### Determination of the share of Cu replaced by Ag at which AlNiCu3 (Cm) attains a prescribed lattice parameter c

The question addressed here is which share of Cu replaced by Ag yields a lattice parameter c of 11.6471 Å for AlNiCu3 (Cm), within 0.0400 Å. It is answered by EAM calculations in LAMMPS. The set of settings for which runs are possible is limited to 0, 33.3, 50, 83.3 and 100 %.

The initial run is performed at 83.3 % and gives 11.4578 Å. This value is too low. Since a single run does not show in which direction the setting must be changed, a second calculation is performed at 33.3 %, which gives 11.0769 Å.

The last change moved the result away from the target. The setting is therefore changed in the opposite direction, to 100 %, which gives 11.6280 Å. Since the deviation from 11.6471 Å is within the tolerance, this setting was accepted and the search was terminated after three runs.